### Setting the mean nearest-neighbour distance of Al3InAs4 (P-43m) by means of the pressure

To find the pressure that gives Al3InAs4 (P-43m) a mean nearest-neighbour distance of 2.422 Å within 0.003 Å, I ran a series of PBEsol calculations with the unnamed plane-wave code. Only a fixed set of settings could be run, namely 0, 1.5, 3 and 6 GPa.

At 0 GPa, the first calculation yielded 2.484 Å. It is known that pressure usually brings the atoms closer together. Because the current value was too high, this pointed to 1.5 GPa as the next setting, and the run there gave 2.466 Å. According to a linear estimate, the target lies at about 5.2 GPa. The run at 6 GPa, as close to this as the settings allow, gave 2.422 Å. Since this value lies within the tolerance, no further runs were needed, and the search took three runs in total.

The runs described above are listed below in the order in which I carried them out.

```
pressure (GPa)  mean nearest-neighbour distance (Å)
0                                             2.484
1.5                                           2.466
6                                             2.422
```